# Candidate search for a specified ionisation energy among films with (110) faces

Among 10 films with (110) faces, a crystal with an ionisation energy of 4.9 eV, within 0.1 eV, was sought. Candidates were calculated one after another using r2SCAN+D4 in VASP 6.6.1. The crystal structures had been relaxed with r2SCAN before these calculations. For each candidate, band gap was available from earlier calculations and is shown here.

```
candidate     crystal structure    film  band gap (eV)
KCl(110)              CsCl type   7.9 Å           5.01
LaSO(110)                  Cmce  10.7 Å           2.21
MgO(110)              rock salt   6.0 Å           2.57
Li2SiO3(110)             Cmc2_1   4.6 Å           4.72
RbBr(110)             rock salt  12.4 Å           4.42
Ca2AuN(110)                Cmcm   6.8 Å           0.26
NaHS(110)                P2_1/m   8.7 Å           3.93
ZnS(110)            zinc blende  11.4 Å           2.93
SiO2(110)                rutile   8.9 Å           4.39
HgCdTe2(110)             Pmc2_1  11.9 Å           1.09
```

For films with (110) faces, earlier results indicated that ionisation energy mostly rose with band gap, with a larger band gap giving a higher ionisation energy. Candidates were chosen accordingly. The first candidate was Ca2AuN(110), with an ionisation energy of 2.5 eV. The result was below the target, so the next candidate had a larger band gap. This was ZnS(110) (2.93 eV), which gave 6.3 eV. A straight line through the last two results gave about 1.95 eV for the band gap at the target. The candidate left closest to this was LaSO(110), at 2.21 eV, and it gave 3.8 eV. A straight line through the last two results put the target at a band gap of about 2.53 eV. Of the remaining candidates, MgO(110) came nearest, with 2.57 eV, and it gave 4.9 eV. The target was met by MgO(110), at 4.9 eV, after four runs in total.